On the formation energy of crystals that contain cadmium and the search for a target value

A crystal with a formation energy of -2.1315 eV/atom within 0.0600 eV/atom is sought among 11 crystals that contain cadmium. The calculations, performed one candidate at a time, employ MACE-MPA-0+D3(BJ) in MACE.

The following table gives the mean nearest-neighbour distance of the candidates, taken from previous calculations.

| candidate | structure | mean nearest-neighbour distance (Å) |
|---|---|---|
| Mg3Zn2CdTe6 | P3m1 | 2.725 |
| ZnCdSe2 | P3m1 | 2.510 |
| Cd5Hg3Te6SeS | P1 | 2.717 |
| MgZn2CdO4 | R3m | 2.002 |
| CaMg2ZnCd2Se6 | Cm | 2.566 |
| InCdSbS | R3m | 2.620 |
| CaY4CdSe8 | F-43m | 2.755 |
| CdHg4Te5 | I-4m2 | 2.839 |
| Mg2ZnCdCl8 | P-1 | 2.505 |
| Mg3Zn2CdO6 | Cm | 1.989 |
| CdHg3Br8 | Pmm2 | 2.660 |

The choice of the next candidate is informed by earlier results for crystals that contain cadmium, in which the formation energy tends to be higher where the mean nearest-neighbour distance is larger.

1. We begin with Cd5Hg3Te6SeS, for which the formation energy comes out as -0.3041 eV/atom.
2. This result is too high, so a crystal with a smaller mean nearest-neighbour distance is chosen next: Mg3Zn2CdO6, with a mean nearest-neighbour distance of 1.989 Å. It gives -2.1260 eV/atom.

This identifies the crystal sought, and no further candidates need to be examined.